Among 10 crystals that contain copper, which one reaches a mean nearest-neighbour distance of 2.81 Å, within 0.02 Å? We calculate the mean nearest-neighbour distance with PBE in Quantum ESPRESSO, candidate by candidate.

The table gives the known mean atomic mass of each candidate:

\begin{tabular}{lrr}
\hline
candidate & structure & mean atomic mass (u) \\
\hline
MgCuO2 & Cm & 29.96 \\
KCu7O4 & C2/m & 45.66 \\
NaCuSnN2 & P-4m2 & 46.65 \\
Cu6PdRhN2 & P4/mmm & 61.86 \\
Al3Co2CuW2 & Pmmm & 78.75 \\
NiCu3Ru & I4mm & 70.08 \\
AlCuTe2 & R-3m & 86.43 \\
ZnCuO2 & F-43m & 40.23 \\
CoCu3 & R-3m & 62.39 \\
Ni3Cu3Sn2 & Amm2 & 75.52 \\
\hline
\end{tabular}

Earlier results on crystals that contain copper help here. Where the mean atomic mass is higher, the mean nearest-neighbour distance is mostly larger. The next candidate is chosen on this basis.

The first candidate is KCu7O4. Its mean nearest-neighbour distance comes out as 1.91 Å. We are below the target. We pick a crystal with a higher mean atomic mass. That is AlCuTe2, with 86.43 u, and it gives 2.82 Å. This crystal is the one sought. The search took two runs.